Among 10 crystals that contain aluminium, I looked for one with a bulk modulus of 51 GPa to within 7 GPa, running PBEsol in the unnamed plane-wave code on one candidate after the other.

Earlier calculations already provide the formation energy of all candidates:

```
candidate          formation energy (eV/atom)
AlGaSe3 (R-3)                          -0.613
Al6CuW (P4/mmm)                         0.002
TiTaAl2 (Pmmm)                         -0.326
Al2PtRu (P4/mmm)                       -0.930
AlIn2Sb3 (Imm2)                        -0.088
Al2InBi2As (Cm)                        -0.026
ZrAlCuAg (P4mm)                        -0.206
Al2Ni5Pt (I4/mmm)                      -0.497
NbAl2Ir (P4/mmm)                       -0.503
Al2Ga4As3P3 (C2)                       -0.405
```

Earlier results for crystals that contain aluminium show that those with a higher formation energy mostly have a lower bulk modulus. That guides the choice of the next candidate.

First up is TiTaAl2. Its bulk modulus comes out at 143 GPa.

The result is above the target, so I moved to a crystal with a higher formation energy, namely Al2InBi2As at -0.026 eV/atom. It gives 47 GPa.

This is close enough to 51 GPa, and the search ends here after two runs.